**Tuning the mean nearest-neighbour distance of Cr3PtN (Pm-3m) through the biaxial strain in the (111) plane**

The aim of this part of the work was to locate the biaxial strain in the (111) plane for which the mean nearest-neighbour distance of Cr3PtN (Pm-3m) equals 2.087 Å within a tolerance of 0.001 Å. The calculations were carried out with MACE-MPA-0 in MACE 0.3.16. Since runs are possible only at 0, +1.2, +2.4 and +3.6 %, the answer is restricted to these values.

The search started from 0 %, which gives a value of 2.072 Å. It is known that stretching a crystal usually moves its atoms apart. As the current result was too low, this pointed to +1.2 % as the next setting, and the run there gave 2.079 Å.

A straight line through the last two results reaches the target at about +2.6 %. The nearest available setting is +2.4 %, which gives 2.087 Å. The result is thus within the tolerance, and the search concluded after three runs in total.